We want to find the strain along [100] under uniaxial stress that brings the density of GeSnO4 (Cmmm) to 6.547 g/cm³, within 0.010 g/cm³. The density is calculated with PET-MAD-S 1.6, using UPET. Calculations can be run only at the following settings: 0, +1.5, +3 and +4.5 %.

A first run at 0 % gives 6.616 g/cm³. With the result too high, the choice of the next setting follows from the fact that stretching a crystal usually lowers its density. Running +3 % gives 6.487 g/cm³. A straight line through the last two runs reaches the target at about +1.6 %. The nearest available setting is +1.5 %, which gives 6.553 g/cm³. This is within the tolerance, so the search ends here after three runs.